# Finding the biaxial strain in the (100) plane at which TiO2 (P4_2/mnm) has the required strain normal to the plane

The aim is to find the biaxial strain in the (100) plane at which the strain normal to the plane of TiO2 (P4_2/mnm) comes to -3.45 %, within 0.40 %, using PBE calculations in VASP 6.6.1. Calculations can be carried out only at the following settings: -3, -1.5, +1.5 and +3 %.

Starting at +1.5 %, the result is -1.82 %. Because a crystal that is stretched in a plane usually gets thinner across it, a value that is too high indicates which side to search next. The choice is +3 %, giving -3.52 %. The search is complete, since this value is within the tolerance.